The exercise asked at which pressure the mean nearest-neighbour distance of Co4Si3Ge (R3) reached 2.3254 Å, within 0.0009 Å. Calculations with PBE in VASP 6.6.1 were used to answer it. The available settings were 0, 2.5, 5 and 7.5 GPa, and no calculations were made between or beyond them.

The search started with a run at 0 GPa, which gave 2.3319 Å. Given a value that was too high, and given that pressure usually brings the atoms closer together, the search moved to 5 GPa. The calculation returned 2.3197 Å. From the last two runs, a linear estimate put the target at about 2.7 GPa. The nearest setting we could use was 2.5 GPa. It gave 2.3258 Å. The result was close enough to 2.3254 Å, within the tolerance, and the search stopped here.

The following table summarises the runs in the order in which they were done.

\begin{tabular}{lr}
\hline
pressure (GPa) & mean nearest-neighbour distance (Å) \\
\hline
0 & 2.3319 \\
5 & 2.3197 \\
2.5 & 2.3258 \\
\hline
\end{tabular}